We searched 13 films that contain gallium for an electron affinity of 4.11 eV within 0.04 eV, calculating one candidate at a time with PBEsol in GPAW 26.7.0. These calculations use structures relaxed with PBE.

Earlier calculations give the band gap of each candidate:

```
candidate,crystal structure,film,band gap (eV)
GaInBiAs(11-20),R3m,4.5 Å,1.1
Ga2InAsP2(100),Imm2,4.0 Å,1.8
GaIn2As3(100),Imm2,6.4 Å,0.5
Ga2PN(11-20),R3m,5.3 Å,0.6
GaInSb2(11-20),P3m1,9.1 Å,0.9
ScAl2Ga3N6(10-10),P31m,9.8 Å,2.2
Ga2InAs3(010),Imm2,12.5 Å,0.7
GaIn2SbAs2(010),Imm2,19.6 Å,0.2
AlGaInP3(11-20),P3m1,8.0 Å,1.4
AlGaO3(0001),R-3,17.9 Å,3.6
GaInSbAs(11-20),P3m1,4.4 Å,1.6
Ga2SbP(11-20),P3m1,8.3 Å,1.1
InGaZnO4(11-20),R3m,8.4 Å,1.2
```

For films that contain gallium, earlier results mostly pair a larger band gap with a smaller electron affinity, and this guides the search.

The search begins with GaInSb2(11-20), at 3.90 eV. Too low. Next is GaIn2As3(100), with the smaller band gap of 0.5 eV, giving 4.43 eV. A linear estimate from the last two results points to a band gap near 0.7 eV, so we take Ga2InAs3(010) (0.7 eV), the nearest remaining, and get 4.13 eV. That matches 4.11 eV within tolerance, and this crystal is the one looked for, found after three runs.